Selecting from crystals of space group P4/mmm that contain oxygen by their densities

The task is to find, among 13 crystals of space group P4/mmm that contain oxygen, one whose density is 4.600 g/cm³ within 0.300 g/cm³. Candidates are calculated one by one with PBE, using the unnamed plane-wave code. Each candidate's mean atomic mass is known beforehand and appears in the table below.

| candidate | mean atomic mass (u) |
|---|---|
| InBiO | 113.3 |
| NiO | 37.3 |
| B2N3O | 13.3 |
| CeHf3O8 | 67.0 |
| Mg2BeSeO2 | 28.1 |
| AsO | 45.5 |
| CaTaO | 79.0 |
| SrVHO2 | 34.3 |
| NaTa3O2 | 99.6 |
| Mg3S2O | 25.5 |
| Ga3O2 | 48.2 |
| MnSnO4 | 39.6 |
| Cu5SnO2 | 58.6 |

In the search that follows, one guide is the trend seen earlier for crystals of space group P4/mmm that contain oxygen: where the mean atomic mass is higher, the density is mostly higher as well.

The search starts with InBiO. Its density is 8.801 g/cm³. This is too high, so a crystal with a lower mean atomic mass comes next: Cu5SnO2, with 58.6 u. It gives 6.561 g/cm³. The result lies above the target. The next candidate therefore has a lower mean atomic mass, namely NiO at 37.3 u, and gives 4.608 g/cm³. That matches the target of 4.600 g/cm³ within the tolerance, so this is the crystal that was looked for.